Selecting from point defects in crystals that contain sulfur by their change in volume per atom

Using PET-MAD-S 1.6+D3(BJ) in UPET, we calculate the change in volume per atom of 14 point defects in crystals that contain sulfur one at a time until one comes to 1.2 %, within 0.1 %. From earlier calculations, the distance to the site's neighbours of each candidate is already known, and the table below lists these values.

| candidate | crystal structure | defect | mean distance to neighbours (Å) |
|---|---|---|---|
| ZrHf3Se4S4 | P3m1 | Cl-doped, cell of 36 atoms | 2.710 |
| Ga3InSe3S | P3m1 | Sn-doped, cell of 32 atoms | 2.619 |
| RbLuSO | R3m | I-doped, cell of 28 atoms | 3.010 |
| In2SeS | R3m | 14.3% Cl | 2.676 |
| MgZnCd2S4 | Pm | 6.25% Cl, −1.2% biaxial strain in the (001) plane | 2.697 |
| MoTeS | P-3m1 | Se-doped, cell of 24 atoms | 2.511 |
| SiS2 | CdI2 type | Se-doped, cell of 54 atoms | 2.416 |
| WMoS4 | P-6m2 | V-doped, cell of 24 atoms | 2.365 |
| WMo3S8 | Pmm2 | 16.7% Cr | 2.332 |
| Zn6SeS5 | P3m1 | Cl-doped, cell of 48 atoms | 2.539 |
| Cd6Se5S | P3m1 | As-doped, cell of 36 atoms | 2.550 |
| Bi2Sb2Se3S3 | Pm | 16.7% P | 2.652 |
| Zn5HgSe3S3 | P3m1 | Mg-doped, cell of 36 atoms | 2.513 |
| InCuGeS4 | I-4 | Si-doped, cell of 35 atoms | 2.163 |

Among point defects in crystals that contain sulfur, a larger distance to the site's neighbours has mostly gone together with a larger change in volume per atom in earlier results. This helps us decide which candidate to try.

Mg-doped Zn5HgSe3S3 goes first, with a change in volume per atom of 0.8 %. Too low, so we move to a larger distance to the site's neighbours and try As-doped Cd6Se5S (2.550 Å). Its result is 0.0 %. The rule of thumb fails for As-doped Cd6Se5S, whose result lies further from the target. So the distance to the site's neighbours is not all that counts. We continue. To bring the result up, we choose MgZnCd2S4 with 6.25% Cl, whose distance to the site's neighbours is larger at 2.697 Å. The calculation gives 1.2 %. The value agrees with the target within the tolerance, and the search is complete after three runs.